The goal is a shear modulus of 75.9 GPa, within 3.0 GPa, among 11 crystals of four elements. The candidates are calculated one by one with PBE in the unnamed plane-wave code.

The table below collects the volume per atom for every candidate, taken from earlier calculations.

```
candidate            volume per atom (Å³)
Lu2TaNbO8 (P2)                     12.234
KBa4Bi3O (I4/mcm)                  38.961
Zr2TiSiO8 (Cmmm)                   11.157
CuHgTeS (P-4m2)                    25.799
Ti2NiPdSi2 (P2_1/m)                14.080
In6SbAs2P3 (P31m)                  29.027
Ba2ZrPbO6 (P4/mmm)                 15.668
K4GeCS6 (P-62m)                    29.333
HfCd2SnO6 (R3)                     12.989
Al2Ga2AsP3 (R3m)                   21.529
CdSnPb4Te6 (P-3m1)                 33.804
```

Since earlier results for crystals of four elements show that those with a larger volume per atom mostly have a lower shear modulus, we let the volume per atom guide which candidate comes next.

The first candidate is Zr2TiSiO8, and its shear modulus comes out as 109.5 GPa.

Because the result is too high, we choose Al2Ga2AsP3 next, whose volume per atom of 21.529 Å³ is larger. Its value is 46.7 GPa.

A straight line through the last two results puts the target at a volume per atom of about 16.706 Å³. Of the remaining candidates, Ba2ZrPbO6 comes nearest with 15.668 Å³, and it gives 75.8 GPa.

With this result the search is complete, as this crystal is the one we set out to find.